The question was at which thickness of a hydrogen-capped film with (110) faces the electron affinity of SiGe (zinc blende) comes to 2.880 eV, within 0.020 eV. We answered it with HSE06@PBE calculations in GPAW 26.7.0. The calculations used structures that had previously been relaxed with PBEsol. No setting other than 5.9, 7.9, 9.8 and 11.8 Å is accessible to the calculations.

The starting point was 9.8 Å, which gave 3.158 eV.

Since one run alone gives no direction and the value was too high, a second run followed at 5.9 Å. It yielded 2.882 eV.

This meets the tolerance. In total, the search required two runs.